Using UPET 0.3.1 with PET-MAD-S 1.6, we calculate the density of 10 crystals of space group I-43m one at a time, until one reaches 3.69 g/cm³ within 0.20 g/cm³. For guidance, the known mean atomic mass of every candidate is listed here.

| candidate | mean atomic mass (u) |
|---|---|
| NbTl3Se4 | 128 |
| Na3AsS4 | 34 |
| TaTl3Se4 | 139 |
| VTl3Se4 | 122 |
| Na3SbS4 | 40 |
| VAg3Se4 | 86 |
| Cu3SbS4 | 55 |
| Na3VSe4 | 54 |
| GaIn3P4 | 67 |
| Li3SbS4 | 34 |

Guiding the search is a trend seen earlier in crystals of space group I-43m, whose members with a higher mean atomic mass mostly show a higher density.

For Na3AsS4, the first candidate, the result is 2.58 g/cm³. Since the result falls short, the next pick has a higher mean atomic mass: Cu3SbS4 at 55 u, yielding 5.20 g/cm³. A straight line through the last two results puts the target at a mean atomic mass of about 43 u. Of the candidates left, Na3SbS4 comes nearest with 40 u, and it gives 2.89 g/cm³. The linear estimate from the last two results is a mean atomic mass of about 45 u. Na3VSe4, with 54 u, is nearest among those left and gives 3.68 g/cm³. The search is therefore over: this crystal meets 3.69 g/cm³.